Using SevenNet with SevenNet-l3i5, candidates from 10 crystals of space group P3 are calculated one by one until one has a maximum zone-centre phonon frequency without LO shift of 480 cm⁻¹ within 30 cm⁻¹.

Listed below is the mean nearest-neighbour distance for each candidate, taken from earlier calculations.

```
candidate  mean nearest-neighbour distance (Å)
Hf3Ta3C2N                                2.203
Zn6Te4SeS                                2.518
Si3CO8                                   1.519
SiGeSn2O8                                1.731
Ta2NbC3                                  2.163
SiGe2PbO8                                1.725
HfSiGe2O8                                1.713
Ta3W3C2N                                 2.127
Mg6Te4SeS                                2.638
Si3SnO8                                  1.649
```

Among crystals of space group P3, earlier results show that a larger mean nearest-neighbour distance mostly goes with a lower maximum zone-centre phonon frequency without LO shift, and the choice follows this.

1. With Ta3W3C2N as the starting point, the result is 557 cm⁻¹.
2. Above target, so the search moves to a larger mean nearest-neighbour distance: Hf3Ta3C2N at 2.203 Å gives 495 cm⁻¹.

Target reached: Hf3Ta3C2N gives 495 cm⁻¹, close enough to 480 cm⁻¹, after two runs in all.